The task is to determine the share of Nb replaced by W at which the lattice parameter a of NbVC (P3m1) reaches 2.9547 Å, within 0.0020 Å. This is addressed by calculations with PBEsol in Quantum ESPRESSO. Only the following settings can be evaluated: 0, 33.3, 66.7 and 100 %.

The starting point is 0 %. The result there is 2.9990 Å. With the first run at the limit of the range giving too high a value, the remaining settings all lie on one side of it. Of these, 33.3 % is taken next. The result is 2.9856 Å.

As the last step was in the right direction but too small, the setting is advanced to 100 %. The result is 2.9560 Å. This satisfies the tolerance, and the search is concluded.